## Selecting from crystals of three elements by mean nearest-neighbour distance

The aim is to find, among 10 crystals of three elements, one with a mean nearest-neighbour distance of 2.5049 Å (tolerance 0.0300 Å). Candidates are calculated one by one using PBE in SIESTA.

The mean atomic mass of each candidate is already known and is listed below.

```
candidate	mean atomic mass (u)
SrNi2Ge2 (I4/mmm)	70
Na3LiF4 (Pm-3m)	19
CuAuI2 (P3m1)	129
AlAgSe2 (I-42d)	73
Ti2CN (R-3m)	30
TiNiGe (P4/nmm)	60
NbCrN2 (Pmm2)	43
MgCdAg2 (P4/mmm)	88
Si2N2O (Cmc2_1)	20
TaAlO4 (P-4m2)	45
```

Among crystals of three elements, a higher mean atomic mass has mostly gone with a larger mean nearest-neighbour distance in earlier results. The search used this as a guide. The search begins with NbCrN2, whose mean nearest-neighbour distance comes out at 2.1240 Å. With the result too low, the next choice is AlAgSe2, which has a higher mean atomic mass (73 u). The calculation gives 2.4944 Å. As this is close enough to the target of 2.5049 Å, no further crystals were examined.